Density of states near the Fermi level among crystals of space group P4/mmm

We look among 11 crystals of space group P4/mmm for one with a density of states near the Fermi level of 0.415 states/eV per atom, within 0.030 states/eV per atom. Each candidate is calculated separately with BLYP in SIESTA.

The mean nearest-neighbour distance of every candidate is already known from previous calculations. The values are collected here:

| candidate | mean nearest-neighbour distance (Å) |
|---|---|
| Sc2PBr3 | 2.70 |
| Ca2LaNbO6 | 2.28 |
| HfWO4 | 2.18 |
| Sr2ZrNbO6 | 2.24 |
| HfIr | 2.88 |
| Sr2HfNbO6 | 2.23 |
| TaPb2BiO6 | 2.27 |
| Sr2TiNbO6 | 2.19 |
| TiAl | 2.85 |
| La2ZnAg | 3.32 |
| La2ZnAu | 3.31 |

In earlier work on crystals of space group P4/mmm, crystals with a larger mean nearest-neighbour distance mostly had a higher density of states near the Fermi level. We rely on this trend, within crystals of space group P4/mmm, to pick the next candidate. The first candidate is La2ZnAu, and its density of states near the Fermi level comes out as 0.966 states/eV per atom. The value exceeds the target. Next is Sc2PBr3, with a smaller mean nearest-neighbour distance, namely 2.70 Å. The calculation gives 0.428 states/eV per atom. We have found the crystal we were looking for, after two runs.